Finding a match in mean nearest-neighbour distance among crystals that contain silicon

I wanted one of 14 crystals that contain silicon with a mean nearest-neighbour distance of 2.4105 Å, within 0.0400 Å. The candidates were calculated one by one with r2SCAN in VASP 6.6.1. Here are the candidates with their known mean atomic mass:

| candidate | structure | mean atomic mass (u) |
|---|---|---|
| Mo5Si3 | P6_3/mcm | 70.5 |
| SiGeO4 | P6_3 | 27.5 |
| Si5C3 | Cmm2 | 22.1 |
| NbSiAs | P4/nmm | 65.3 |
| Ca3SiN | Pm-3m | 32.5 |
| TiSiSnO6 | P1 | 32.3 |
| LaZn3Si2 | P6/mmm | 65.2 |
| Zr3SiO8 | Pmmm | 35.8 |
| NbWSi2Ge2 | C2/m | 79.7 |
| NbIrSi | Pnma | 104.4 |
| Si7C | Cm | 26.1 |
| Lu2Pd2Si | P4/mbm | 118.2 |
| Si2Ge2Sn | Cm | 64.0 |
| Pt2SiGe | Pmc2_1 | 122.7 |

For crystals that contain silicon, earlier results suggest that those with a higher mean atomic mass mostly have a larger mean nearest-neighbour distance too. That helps narrow down which candidate to try.

First up: Si7C, with a mean nearest-neighbour distance of 2.1408 Å. Too low means going to a higher mean atomic mass. For Si2Ge2Sn (mean atomic mass 64.0 u) the result is 2.4301 Å. It's within the tolerance, so this is the one. Total: two runs.